We search 13 crystals of three elements for a density of 9.59 g/cm³, within 0.30 g/cm³, calculating one candidate at a time with PBEsol in the unnamed plane-wave code. We start with what we have, the mean atomic mass of every candidate:

```
candidate  structure  mean atomic mass (u)
LaRh3B2       P6/mmm                  78.2
HfNbB2          R-3m                  73.3
Mn2ZnS3         C2/m                  45.2
Ca5MgSe6          Cm                  58.2
MgCo3O4       P4/mmm                  33.1
MoGeC2           R3m                  48.2
Hf2GaC          R-3m                 109.7
GaCuTe2        I-42d                  97.1
TiNbGe4         F222                  71.9
B6SbP5          P31m                  28.5
Al2In3N5        Imm2                  46.8
Hf3NbN4         Cmmm                  85.6
KTlO            C2/m                  86.5
```

If we look at earlier results for crystals of three elements, a higher mean atomic mass mostly comes with a higher density. We choose the next candidate with that in mind. We start with Al2In3N5, and its density comes out at 5.87 g/cm³. Too low. We move to a higher mean atomic mass and take LaRh3B2, whose mean atomic mass is 78.2 u. It gives 9.72 g/cm³. Here we find it: this is the crystal we are after.